The target is a Debye temperature of 241 K, within 9 K, among 9 crystals that contain calcium. The Debye temperature is obtained for one candidate at a time from SevenNet-0 calculations in SevenNet 0.13.0.

Values of the volume per atom, known from earlier calculations, are tabulated below for all candidates.

<table>
<tr><th>candidate</th><th>structure</th><th>volume per atom (Å³)</th></tr>
<tr><td>Ca4Te3Se</td><td>Pm-3m</td><td>31.41</td></tr>
<tr><td>CaMgAsBr</td><td>Pmm2</td><td>32.87</td></tr>
<tr><td>CaMgSe2</td><td>P4/mmm</td><td>23.79</td></tr>
<tr><td>Ca2MgSbN</td><td>P4/mmm</td><td>20.99</td></tr>
<tr><td>Ca2YRuO6</td><td>C2/m</td><td>13.35</td></tr>
<tr><td>Ca3PF3</td><td>Pm-3m</td><td>21.66</td></tr>
<tr><td>CaTi2PbO6</td><td>Pmm2</td><td>13.73</td></tr>
<tr><td>CaZn5O6</td><td>R3</td><td>13.14</td></tr>
<tr><td>CaLaTiAlO6</td><td>F-43m</td><td>11.37</td></tr>
</table>

The choice is guided by earlier results for crystals that contain calcium, in which those with a larger volume per atom mostly have a lower Debye temperature. A first calculation for Ca2YRuO6 yields 475 K. Since the value is too high, a candidate with a larger volume per atom follows, namely CaMgSe2 with 23.79 Å³. The calculation gives 319 K. A straight line through the last two results puts the target at a volume per atom of about 29.01 Å³. Ca4Te3Se comes nearest among those left, at 31.41 Å³. It gives 243 K. The result matches the target of 241 K, so this is the crystal that was looked for.